How I found the pressure for a chosen band gap in ZnTe (P6_422)

I wanted to find the pressure at which ZnTe (P6_422) has a band gap of 0.724 eV, give or take 0.003 eV, and used PBEsol in VASP to get there. I can only run the calculations at 0, 2, 4, 6 and 8 GPa, so the answer has to come from one of those settings.

First I tried 0 GPa. That gives 0.451 eV. A run at one limit of the range gave a value that is too low. The search can only move inward from there. Next comes 2 GPa, with a result of 0.628 eV. From a linear estimate on the last two runs, the target should be at about 3.1 GPa. I went with 4 GPa, the nearest option, and it gives 0.716 eV. That step went the right way but not far enough, so I went further, to 6 GPa. It gives 0.726 eV. This is close enough to 0.724 eV, so no further runs were needed.